Looking through crystals that contain germanium for a target minimum direct gap

This search goes through 9 crystals that contain germanium, calculating one minimum direct gap at a time with SG4 in VASP, until one comes within 0.05 eV of 1.93 eV. Earlier calculations give the mean nearest-neighbour distance for every candidate, as shown in the following table.

| candidate | structure | mean nearest-neighbour distance (Å) |
|---|---|---|
| Cd2GeO4 | I-42d | 1.90 |
| MgGeP2 | I-42d | 2.37 |
| MgCu2GeSe4 | I-4 | 2.41 |
| CaGeO3 | cubic perovskite | 2.02 |
| SrGeO3 | cubic perovskite | 2.06 |
| MgGeN2 | I-42d | 1.92 |
| Zn2GeO4 | I-42d | 1.82 |
| Cd2Ge2AsP3 | C2 | 2.39 |
| BaScGeF | P4/nmm | 2.69 |

The choice of candidate is guided by earlier results for crystals that contain germanium, in which a larger mean nearest-neighbour distance mostly came with a smaller minimum direct gap. A first calculation for SrGeO3 gives 0.99 eV. The value falls short of the target, so we go to a smaller mean nearest-neighbour distance. For Zn2GeO4 (mean nearest-neighbour distance 1.82 Å), the result is 1.95 eV. Since this is close enough to 1.93 eV, we have found the crystal and stop here after two runs.